Selection among films with (110) faces that contain nickel by density of states near the Fermi level

Calculations with LDA in CP2K are carried out on 10 films with (110) faces that contain nickel, one at a time, to find one with a density of states near the Fermi level of 0.877 states/eV per atom, within 0.020 states/eV per atom. The mean nearest-neighbour distance of each candidate is known from earlier calculations and is listed below.

```
candidate      crystal structure                     film  mean nearest-neighbour distance (Å)
NiSn(110)                   Pnma                    9.6 Å                               2.4594
Al2Ni3Si(110)                  –  12 Å, Si at the surface                               2.3889
MgNi(110)              CsCl type                    8.5 Å                               2.5134
CoNiMo2(110)                Pmmm                    6.5 Å                               2.5197
VNi2(110)                   Immm                   10.2 Å                               2.4060
CoNiSi4(110)            I4_1/amd                    3.8 Å                               2.2630
NiSi(110)                   Pmmn                    8.8 Å                               2.2718
Al2Ni3Cu(110)                  –  12 Å, Cu at the surface                               2.3750
Al5Ni2(110)                    –  10 Å, Ni at the surface                               2.3745
AlNi(110)              CsCl type                   10.1 Å                               2.4024
```

Earlier results for films with (110) faces that contain nickel show that those with a larger mean nearest-neighbour distance mostly have a higher density of states near the Fermi level. This relation is used to guide the choice of candidates. For CoNiMo2(110), the first crystal considered, the calculation gives 1.262 states/eV per atom. Since the result exceeds the target, the next candidate should have a smaller mean nearest-neighbour distance. VNi2(110), at 2.4060 Å, is selected and yields 0.875 states/eV per atom. This crystal is therefore the one sought, and the search ends after two runs.